**Searching crystals of two elements for a wanted minimum direct gap**

Using LDA+SOC in FLEUR, we calculate the minimum direct gap of 10 crystals of two elements one by one until we find a minimum direct gap of 3.12 eV within 0.09 eV. The structures used here were not relaxed with the same method: they had been relaxed with PBEsol beforehand.

As a guide we use the mean atomic mass, known for all candidates and listed below.

| candidate | mean atomic mass (u) |
|---|---|
| GaN (rock salt) | 41.9 |
| BaS (rock salt) | 84.7 |
| Li2Se (antifluorite) | 31.0 |
| BaO (rock salt) | 76.7 |
| K2Se (antifluorite) | 52.4 |
| AlN (rock salt) | 20.5 |
| BaTe (rock salt) | 132.5 |
| AlSb (zinc blende) | 74.4 |
| BaSe (rock salt) | 108.2 |
| ZrO2 (fluorite) | 41.1 |

Earlier results for crystals of two elements show that those with a higher mean atomic mass mostly have a smaller minimum direct gap. We use this to decide which candidate to try next.

We start with GaN and obtain 2.82 eV. With the value too low, the next choice is Li2Se, which has a lower mean atomic mass of 31.0 u and gives 3.18 eV. This crystal matches the target of 3.12 eV, and the search ends after two runs.